Among 10 films with (010) faces, one with an ionisation energy within 0.060 eV of 4.111 eV is sought. Calculations are performed with PBEsol in VASP for a single candidate at a time. The table below lists the band gap of the candidates, taken from earlier calculations.

```
candidate	crystal structure	film	band gap (eV)
GaSbP2(010)	Ima2	9.6 Å	0.52
InBiS3(010)	P2_1/m	3.9 Å	2.11
Sb4Te5Se(010)	C2/m	4.2 Å	1.13
AlGaInP3(010)	Cm	5.9 Å	0.50
Al2Se3(010)	Cc	6.7 Å	1.91
Na2In3AgS6(010)	C2/m	5.7 Å	0.56
AlInP2(010)	Pmc2_1	20.8 Å	1.35
SiGe2Sn(010)	Fmm2	4.9 Å, H-capped	1.31
Cd2SnO4(010)	Pbam	5.0 Å	0.93
Sc2AlIn2N5(010)	Imm2	9.1 Å	1.09
```

Earlier results for films with (010) faces show that those with a larger band gap mostly have a higher ionisation energy. This guides the choice of candidates. The first candidate is SiGe2Sn(010), with a calculated ionisation energy of 4.978 eV. Since the result is too high, the search moves to a smaller band gap. The candidate Na2In3AgS6(010), whose band gap is 0.56 eV, gives 4.090 eV. This crystal therefore meets the target of 4.111 eV, and the search concludes after two runs.